The question considered is which biaxial strain in the (001) plane brings the density of Ge4Se3S (Pm) to 4.993 g/cm³, with a tolerance of 0.010 g/cm³. It is answered by rev-vdW-DF2 calculations in VASP 6.6.1. The search is restricted to the computed settings, namely 0, +1.2, +2.4 and +3.6 %.

The run at +2.4 %, the first of the series, gives 4.899 g/cm³. As stretching a crystal usually lowers its density, and the value obtained so far was too low, the search continued with 0 %. The result was 5.087 g/cm³. A linear estimate from the last two results places the target near +1.2 %. The closest setting, +1.2 %, gives 4.990 g/cm³. The result is close enough to 4.993 g/cm³, so no further runs are needed. The search took three runs.

A complete list of the runs described above follows, arranged in the order of execution.

```
strain (%)  density (g/cm³)
2.4                   4.899
0                     5.087
1.2                   4.990
```